Determination of the pressure at which Ti6Ga16Ni7 (Fm-3m) attains a specified volume per atom

This entry determines, by calculations with PET-OMat-S in UPET, the pressure that brings the volume per atom of Ti6Ga16Ni7 (Fm-3m) to 14.069 Å³ within 0.030 Å³. Runs can be performed only at 0, 1.5, 3, 4.5 and 6 GPa.

The first calculation, at 4.5 GPa, yields 13.929 Å³. The search has so far produced a value that is too low. Because pressure lowers the volume per atom, it proceeds to 3 GPa, where the result is 14.079 Å³. The result meets the target within the tolerance, and the search stops here, after two runs.